Among 10 crystals of four elements, a crystal with an elastic constant C44 of 24.1 GPa, within 3.0 GPa, was sought. Candidates were calculated one after another using MACE-MPA-0 in MACE. The following values of volume per atom, one per candidate, came from earlier calculations.

```
candidate,structure,volume per atom (Å³)
Lu2Si3N4O3,P-42_1m,11.59
Sr3HfSn2O9,P4/mmm,13.96
Ti2NbCN2,P3m1,10.17
Th2SbIO2,P4mm,21.65
CdPbSeS,R3m,25.19
AlCd2CuSe4,I-4,25.92
KLiBi2O6,R3,14.37
K2SrSb2O7,I4/mmm,15.02
TiAlCoRh,P4mm,13.38
Ti2AlCuO6,R3,10.12
```

For crystals of four elements, earlier results indicated that elastic constant C44 mostly fell as volume per atom rose, with a larger volume per atom giving a lower elastic constant C44. Candidates were chosen accordingly.

1. The first calculation, for K2SrSb2O7, gave 32.9 GPa.
2. Being too high, the value called for a crystal with a larger volume per atom. Th2SbIO2, at 21.65 Å³, was chosen and gave 72.6 GPa.
3. With Th2SbIO2, the value went the wrong way despite the rule of thumb, so volume per atom was not the only factor. The search was continued. To bring the value down toward the target, AlCd2CuSe4 was taken next for its larger volume per atom of 25.92 Å³. The result was 25.8 GPa.

With a result within the tolerance around the target of 24.1 GPa, this crystal was taken as the match after three runs.